**Search over biaxial strain in the (001) plane for the target volume per atom of GdGa (Cmcm)**

This search looks for the biaxial strain in the (001) plane at which the volume per atom of GdGa (Cmcm) comes to 23.54 Å³, within 0.02 Å³, using PBEsol in VASP. We can run calculations only at -0.5, 0, +0.5 and +1 %.

The search begins at 0 %, with a result of 23.70 Å³. The value so far is too high. Since stretching a crystal usually gives it more volume, the search moves to −0.5 %, which gives 23.55 Å³. This value falls within the tolerance, and the search concludes.